**Finding the biaxial strain in the (001) plane that gives PbS (rock salt) the wanted minimum direct gap**

Which biaxial strain in the (001) plane gives PbS (rock salt) a minimum direct gap of 1.53 eV, within 0.01 eV? Calculations with B3LYP in VASP 6.6.1 settle this. All structures come from a prior relaxation with r2SCAN. Only 0, +1.2, +2.4 and +3.6 % are available as settings for the runs.

Our first run uses 0 % and returns 1.47 eV.

Our first run sits at an extreme setting, and its value comes out too low. Only settings on one side remain, so we try +2.4 % next, which gives 1.58 eV.

A straight line through the last two runs reaches the target at about +1.3 %. The nearest available setting is +1.2 %, which gives 1.53 eV.

This meets the target of 1.53 eV within the tolerance, which ends the search after three runs.